Among crystals of space group Immm, one crystal with the wanted minimum direct gap

Here, 12 crystals of space group Immm are candidates for a minimum direct gap of 1.649 eV, with a tolerance of 0.070 eV. Their minimum direct gaps are calculated singly with r2SCAN, run in VASP, until one fits. Each candidate's formation energy is known from earlier work of this kind and is shown in the following table.

<table>
<tr><th>candidate</th><th>formation energy (eV/atom)</th></tr>
<tr><td>Y3In2N5</td><td>-1.1781</td></tr>
<tr><td>HfGe3O8</td><td>-2.2961</td></tr>
<tr><td>TaNbAl2O8</td><td>-3.1381</td></tr>
<tr><td>GaSnBr5</td><td>-0.8190</td></tr>
<tr><td>GaSnCl5</td><td>-1.0690</td></tr>
<tr><td>ZrSi2O6</td><td>-2.4128</td></tr>
<tr><td>Hf2SeN2</td><td>-1.9427</td></tr>
<tr><td>HfSi2SnO8</td><td>-2.7395</td></tr>
<tr><td>Mg5Zn2S7</td><td>-1.3864</td></tr>
<tr><td>ZrGe3O8</td><td>-2.2414</td></tr>
<tr><td>CuBiO2</td><td>-0.9512</td></tr>
<tr><td>YSc4N5</td><td>-2.1353</td></tr>
</table>

Earlier results for crystals of space group Immm show that those with a higher formation energy mostly have a smaller minimum direct gap, and this guides the choice among the candidates. Calculated first, HfGe3O8 has a minimum direct gap of 2.378 eV. The result exceeds the target, and the search turns to a higher formation energy. The choice is Mg5Zn2S7, at -1.3864 eV/atom, which yields 1.735 eV. The target should lie near a formation energy of -1.2647 eV/atom, by a straight line through the last two results. Y3In2N5 has -1.1781 eV/atom, the nearest value left. The calculation gives 1.280 eV. The results gathered so far, read alongside the guiding rule, place the formation energy of the sought crystal somewhere between -1.3864 eV/atom and -1.1781 eV/atom. No untested candidate sits within those bounds, and so the search ends here. The closest value came from Mg5Zn2S7, with 1.735 eV.